# The maximum zone-centre phonon frequency without LO shift of Si3N4 (P6_3/m) as a function of pressure: locating the target

We want the pressure at which the maximum zone-centre phonon frequency without LO shift of Si3N4 (P6_3/m) comes to 1053.2 cm⁻¹, give or take 2.0 cm⁻¹, and we are finding it with PBEsol in VASP 6.6.1. Only 0, 2.5, 5 and 7.5 GPa are open to us as settings for the runs.

At 0 GPa, the starting point, the result is 1040.5 cm⁻¹. A value that is too low from the very end of the range narrows things down to one side. Our next run therefore used 5 GPa, and it returned 1064.3 cm⁻¹. A straight line through the last two runs reaches the target at about 2.7 GPa. The nearest setting we can use is 2.5 GPa, which gives 1052.5 cm⁻¹. That is within the tolerance, so the search ends here after three runs.

The table below lists every run described above, in the order in which it was done.

```
pressure (GPa)	max. phonon at Γ, no LO shift (cm⁻¹)
0	1040.5
5	1064.3
2.5	1052.5
```